The question is at which thickness of a hydrogen-capped film with (100) faces the band gap of SiGe (Pmma) reaches 1.60 eV, within 0.05 eV. We answer it with PBE calculations in VASP. Any run has to use one of 4, 5.9, 7.9 and 9.9 Å. Settings in between are not available.

Run one, at 4 Å: 2.13 eV.
The first run used an end of the available range and gave a value above the target. Only settings on one side remain, so 7.9 Å is run next. It gives 1.31 eV.
The runs at 4 Å and 7.9 Å enclose the target. A run at 5.9 Å, between them, gives 1.57 eV.
That lands within the tolerance around the target 1.60 eV, and we stop.